# Identifying one of the crystals that contain antimony with a specified density

Target for this search: a density of 5.58 g/cm³, within 0.08 g/cm³, among 13 crystals that contain antimony. The candidates are calculated one by one with GFN1-xTB in tblite. The mean atomic mass of each candidate, known beforehand, is given in the table below.

```
candidate            mean atomic mass (u)
In6SbAs2P3 (P-4m2)                     88
Al2Ga3SbAs4 (R3m)                      68
Al2Ga2SbP3 (Pm)                        51
Ga2In2SbP3 (P3m1)                      73
In4SbAsP2 (P-4m2)                      90
Ga8SbAs6P (Pmm2)                       73
Al2Ga2SbAs2P (Fmm2)                    62
In6SbAs5 (P3m1)                        99
Ga5SbAs6 (Pmm2)                        77
In7SbAs6 (R3m)                         98
Al2GaInSbAsP2 (Cm)                     62
Al4GaSbP4 (Cm)                         42
Al2Ga4SbP5 (Pm)                        51
```

Earlier results for crystals that contain antimony show that those with a higher mean atomic mass mostly have a higher density. This trend guides the choice of candidates here.

For Al4GaSbP4, the first candidate, the calculation gave 3.17 g/cm³. As the value is too low, the search moved to a higher mean atomic mass, choosing In7SbAs6 (98 u). The calculation gave 5.62 g/cm³. This identifies the crystal in question, and no further candidates were examined.